Calculations with HSE06 in VASP are made, candidate by candidate, to find which of 9 crystals that contain titanium reaches a density of states near the Fermi level of 0.231 states/eV per atom within 0.010 states/eV per atom. The calculations were performed on structures relaxed in advance with PBEsol.

The mean atomic mass is already known for each candidate and is listed below.

```
candidate  structure  mean atomic mass (u)
TiVSi4          F222                  35.2
Ti3MnS6          R-3                  39.1
TiAlRu6         Pmm2                  85.2
TiGe           P2_13                  60.2
TiAlCu6         Pmm2                  57.0
Ti3FeS6          R-3                  39.2
Ti3VS6           R-3                  38.7
TiAlNi6         Pmm2                  53.4
TiSe       NiAs type                  63.4
```

The choice is guided by earlier results for crystals that contain titanium, in which a higher mean atomic mass mostly came with a higher density of states near the Fermi level.

The density of states near the Fermi level of Ti3FeS6, taken first, comes out as 0.264 states/eV per atom. A lower mean atomic mass is sought because the last value is too high. The candidate TiVSi4 (35.2 u) is taken and gives 0.226 states/eV per atom. The target of 0.231 states/eV per atom is met, so this is the crystal that was looked for.